# Which of the films with (001) faces has the wanted ionisation energy

Among 16 films with (001) faces, one is wanted with an ionisation energy of 7.013 eV, give or take 0.100 eV. The ionisation energy comes from r2SCAN calculations in VASP, run for one candidate at a time. The structures used here come from an earlier relaxation with PBEsol.

The band gap of each candidate comes from earlier calculations and is collected in the following table.

```
candidate      crystal structure                     film  band gap (eV)
Mg2ZnO3(001)              I4/mmm                    6.3 Å           2.73
ScN(001)               rock salt                   13.5 Å           0.27
KSbF6(001)                 Fm-3m                    4.5 Å           6.34
Ta3N5(001)                     –  10 Å, Ta at the surface           1.53
SiO2(001)                 rutile                    4.0 Å           2.71
TiO2(001)                      –    7 Å, O at the surface           1.89
CaMoO4(001)                    –    8 Å, O at the surface           3.72
Li2CO3(001)                 C2/c                   11.2 Å           5.77
In2O3(001)                  C2/c                    5.3 Å           1.99
MgO(001)               rock salt                   12.6 Å           4.32
Na4SnS4(001)             P-42_1c                   10.4 Å           2.62
In3Tl2I5(001)                  –  12 Å, Tl at the surface           1.79
AgF(001)               rock salt                    7.3 Å           0.36
PbS(001)               rock salt                   14.7 Å           0.98
Si(001)                  diamond         13.6 Å, H-capped           1.23
PbTe(001)              rock salt                   16.1 Å           1.08
```

In earlier results for films with (001) faces, the ones with a larger band gap mostly had a higher ionisation energy as well. This serves as a guide for the search. The first candidate is AgF(001), and its ionisation energy comes out as 5.501 eV. That is below the target. Next comes In2O3(001), with a larger band gap of 1.99 eV, and it gives 7.007 eV. This is the crystal that was being looked for, so the search ends here.